**Search among crystals of space group P4/mmm for a target elastic constant C33**

Of 11 crystals of space group P4/mmm, which reaches an elastic constant C33 of 440.7 GPa, within 20.0 GPa? Calculations with PET-OMAD-S in UPET 0.3.1 answer this, one candidate at a time.

The volume per atom of each candidate, known from earlier calculations, is listed below.

```
candidate,volume per atom (Å³)
Ta2Al5Pt,15.76
HfWC2,11.12
CaSnBi2,28.48
InTlSeS,24.02
GaAuBi2,23.85
Ta2SiC,13.80
Al4CuRh,16.22
Ti2Ru3Mo,14.17
AgMo3,15.74
Hf2SN,14.06
LiSb,20.97
```

The choice is guided by earlier results for crystals of space group P4/mmm: a larger volume per atom usually comes with a lower elastic constant C33. For GaAuBi2, the first candidate, the elastic constant C33 is 75.4 GPa. The result lies below the target, so Ta2SiC is tried next, as its volume per atom is smaller (13.80 Å³). It gives 468.4 GPa. The last two results, joined by a straight line, suggest a volume per atom of about 14.51 Å³. The nearest candidate still available is Ti2Ru3Mo at 14.17 Å³. It gives 346.1 GPa. The value falls short of the target, so the next candidate has a smaller volume per atom. Hf2SN, at 14.06 Å³, gives 450.6 GPa. The result is within the tolerance. This crystal is the one sought, found after four runs.